## Finding a crystal of the desired band gap among crystals that contain germanium

Calculations with MS2 in GPAW were made one candidate at a time to find which of 13 crystals that contain germanium had a band gap of 3.76 eV, with a tolerance of 0.20 eV. The crystal structures had been relaxed beforehand with PBEsol.

The table below lists the mean atomic mass of the candidates, which was known before the search began.

| candidate | mean atomic mass (u) |
|---|---|
| TiGeSn2O8 (P-1) | 40 |
| TiNiGe (half-Heusler) | 60 |
| ZnGeN2 (Pna2_1) | 42 |
| SiGeO4 (Pmmm) | 27 |
| SiGeSn2O8 (P2/m) | 39 |
| Si4GeSn2PbC4 (Cm) | 56 |
| Si8Ge5C3 (Cm) | 39 |
| SiGe (P3m1) | 50 |
| GeO2 (P3_121) | 35 |
| Ge3N4 (I-43d) | 39 |
| Ge2CO6 (C2) | 28 |
| Si4Ge3SnC2 (Cm) | 47 |
| WSiGe (I4mm) | 95 |

Earlier results for crystals that contain germanium had shown that those with a higher mean atomic mass mostly had a smaller band gap, and this guided the choice. The first crystal calculated was Ge2CO6. Its band gap came out at 4.16 eV. Since the result was too high, the search moved to GeO2, a crystal with a higher mean atomic mass of 35 u. Its value was 3.81 eV. The crystal examined last was accordingly the one being looked for.